**Exercise: screening crystals of three elements by band gap**

Among 12 crystals of three elements, one with a band gap of 2.184 eV, within 0.100 eV, is to be found. Candidates are calculated one by one with PBE in GPAW. Before these calculations, the structures were relaxed with a different method, PBEsol. For each candidate, the mean atomic mass is known in advance. It is listed here.

\begin{tabular}{lr}
\hline
candidate & mean atomic mass (u) \\
\hline
CaZn2Sb2 (P-3m1) & 82.87 \\
Al2NiPt (Pmn2\_1) & 76.93 \\
MgNb2O6 (P4\_2/mnm) & 34.01 \\
GaInSb2 (Pmmn) & 107.02 \\
GaSbAs2 (Cm) & 85.33 \\
MgZnO2 (R-3m) & 30.42 \\
TlSnF3 (cubic perovskite) & 76.02 \\
KCuO (I4/mmm) & 39.55 \\
ScNbO4 (Cmmm) & 33.64 \\
Ag3AsS3 (R3c) & 70.67 \\
AlGa2N3 (I-4m2) & 34.74 \\
Zn5Ni4Pt (C2/m) & 75.68 \\
\hline
\end{tabular}

For crystals of three elements, earlier results suggest that the band gap tends to be smaller when the mean atomic mass is higher. We let this guide the search.

A calculation for Zn5Ni4Pt comes first and yields 0.000 eV.

The value falls short, which points to a crystal with a lower mean atomic mass. For MgZnO2 (mean atomic mass 30.42 u) the calculation yields 2.664 eV.

From a straight line through the last two results we estimate a mean atomic mass of 38.57 u. The nearest candidate left is KCuO, with 39.55 u, giving 1.305 eV.

A straight line through the last two results puts the target at a mean atomic mass of about 33.64 u. Of the remaining crystals, ScNbO4 comes nearest (33.64 u), and it gives 2.174 eV.

The result fits the target of 2.184 eV, so this is the crystal we wanted. In all, the search took four runs.